### Tuning the density of CaFeF4 (I4/mcm) by biaxial strain in the (001) plane

This search looks for the biaxial strain in the (001) plane at which CaFeF4 (I4/mcm) has a density of 3.69 g/cm³, within 0.01 g/cm³. Each run uses PBEsol in VASP. Runs are available only at -2.4, -1.2, 0, +1.2 and +2.4 %.

Run one is at -1.2 % and gives 3.84 g/cm³. The last result was too high. The next setting was chosen on the side indicated by a known effect. That effect is that stretching a crystal usually lowers its density. With 0 %, the value is 3.77 g/cm³. From a straight line through the last two runs, the target lies at about +1.4 %. At +1.2 %, the nearest setting, the result is 3.71 g/cm³. The result is closer but not yet there. A run further on, at +2.4 %, gives 3.69 g/cm³. No further runs are needed. The tolerance is met.